A target elastic constant C33 among crystals that contain gold

We look for a crystal among 13 crystals that contain gold whose elastic constant C33 is 254.78 GPa, to within 7.00 GPa. Candidates are calculated one by one with MACE-MPA-0 in MACE 0.3.16. For each candidate, the mean nearest-neighbour distance from earlier calculations is as follows.

```
candidate,structure,mean nearest-neighbour distance (Å)
GaAu2BiO4,P-3m1,2.104
ErCoAuB2,I-4m2,2.195
CuAuSn2,P-6m2,2.685
InAu2,I4/mmm,2.839
BaAu4P2,R-3m,2.729
NiAuPb4,I422,2.980
GaAu5P,P4/mmm,2.715
AgAu2Sn3,P-6m2,2.865
Zn4CdNiAu2,R-3m,2.610
FeAuPd6,P4/mmm,2.745
Mn6AlAuC2,P4/mmm,2.106
In2Ni2Au,P3m1,2.614
Zn3Au,P-6m2,2.698
```

For crystals that contain gold, earlier results suggest that a larger mean nearest-neighbour distance usually comes with a lower elastic constant C33, and the search follows this.

The first candidate is In2Ni2Au, whose elastic constant C33 comes out at 205.15 GPa. Too low. Moving to a smaller mean nearest-neighbour distance, the search takes Zn4CdNiAu2, at 2.610 Å, which returns 138.39 GPa. The result for Zn4CdNiAu2 moved away from the target, against the rule of thumb, so the mean nearest-neighbour distance is not all that counts. The search continues. Since the value falls short of the target, GaAu2BiO4 was taken next because of its smaller mean nearest-neighbour distance of 2.104 Å. The result is 255.14 GPa. The search therefore ends with this crystal.